We want the strain along [110] under uniaxial stress at which the volume per atom of ZrTiO4 (I-4m2) reaches 12.763 Å³, within 0.005 Å³, and we find it with PBEsol calculations in Quantum ESPRESSO. The runs are limited to -2.4, -1.2, 0, +1.2 and +2.4 %, and nothing in between.

The first run, at 0 %, gives 12.713 Å³.

Right now we are too low. Here the physics helps: stretching a crystal usually gives it more volume. That points us to +2.4 %, which gives 12.762 Å³.

We are within the tolerance now, so we can stop. In total it takes two runs.